## Search among crystals that contain mercury for a given effective electron mass

Which of the 11 crystals that contain mercury has an effective electron mass of 0.124 mₑ, within 0.009 mₑ, is found by calculating candidates in turn with r2SCAN in VASP. Previous calculations provide the minimum direct gap of all candidates. They are collected in the following table.

```
candidate,minimum direct gap (eV)
BaSrHgP2 (Cmc2_1),0.688
Zn5HgTe6 (Pm),1.193
Cd5Hg3SeS7 (P3m1),0.446
Na2HgSiO4 (C222_1),2.143
Mg3Hg2S5 (I-4m2),1.371
Zn5Hg2Te6Se (Imm2),0.820
HgPbSe2 (P3m1),0.807
ZnCd2HgS4 (P3m1),1.058
Cd5HgSeS5 (Cm),1.098
Na2HgSe2 (I4/mmm),1.759
Zn5HgSe2S4 (P3m1),1.236
```

The choice is guided by earlier results for crystals that contain mercury: in these, a larger minimum direct gap mostly comes with a larger effective electron mass.

For Mg3Hg2S5, the first candidate, the calculated effective electron mass is 0.233 mₑ. Too high. Next is a crystal with a smaller minimum direct gap, namely Zn5Hg2Te6Se (0.820 eV), which gives 0.077 mₑ. From the last two results, a straight line places the target near a minimum direct gap of 0.986 eV. Nearest among those left: ZnCd2HgS4 (1.058 eV). Result: 0.130 mₑ. The result is within the tolerance, so this is the crystal that was looked for.